This exercise finds the thickness of a film with (100) faces giving Cs2TiIBrCl4 (I4mm) an electron affinity of 4.05 eV, within 0.02 eV. All runs are B3LYP calculations in the unnamed code. Before the calculations, each structure was relaxed using LDA. The choice of settings is limited to 3.7, 7.4, 11.1 and 14.8 Å.

The first run, at 3.7 Å, gives 3.88 eV.

The first result, taken at an end of the range, was too low. This leaves only one direction open. Running with 7.4 Å gives 4.06 eV. This falls within the tolerance. The search is complete after two runs.